We want the volume per atom of TaNbP2 (Cm) to come to 15.720 Å³, within 0.040 Å³, and ask which pressure achieves this. The answer comes from PBE calculations in GPAW. We can carry out runs at 0, 3, 6 and 12 GPa and at no other settings.

The search opens with a run at 0 GPa, which gives 15.948 Å³. So far the value is too high. Physics gives a clear hint here: pressure lowers the volume per atom. Following that hint, we move to 6 GPa and obtain 15.497 Å³. By a straight-line estimate from the two latest runs, we need about 3.0 GPa. The closest setting is 3 GPa, which gives 15.714 Å³. This result lies within the tolerance, which completes the search.